On the pressure at which PdIrGe (P6_3/mmc) attains a set density

The pressure is to be found at which PdIrGe (P6_3/mmc) has a density of 15.06 g/cm³, within 0.08 g/cm³. Calculations are done with PBEsol in Quantum ESPRESSO. No settings other than 0, 4, 8 and 16 GPa are available for runs.

At 0 GPa, the first result is 14.37 g/cm³. The value so far is too low. Since pressure raises the density, 8 GPa was run next. It gave 14.83 g/cm³. The step went the right way and fell short, so 16 GPa is tried next. It gives 15.24 g/cm³. A target of 15.06 g/cm³ falls between the results of the adjacent settings 8 GPa and 16 GPa. Both miss the tolerance. The best available is 16 GPa, at 15.24 g/cm³. The target is reached at about 12.5 GPa on a straight line between the two results.

A summary of every run is given below, in the order of execution.

\begin{tabular}{lr}
\hline
pressure (GPa) & density (g/cm³) \\
\hline
0 & 14.37 \\
8 & 14.83 \\
16 & 15.24 \\
\hline
\end{tabular}